The share of Si replaced by Ge that gives Si5SnN8 (Pm) a chosen lattice parameter c

The target is a lattice parameter c of 8.07 Å for Si5SnN8 (Pm), within 0.02 Å. The setting to vary is share of Si replaced by Ge. Each run uses r2SCAN in the unnamed code. The settings at which a calculation may be performed are restricted to 0, 40, 60, 80 and 100 %.

The first result is 8.11 Å. It comes from the run at 80 %. Too high so far. One point cannot show the trend. The next run is at 60 %, and it gives 8.06 Å. The target is 8.07 Å, and this is within the tolerance. We stop here.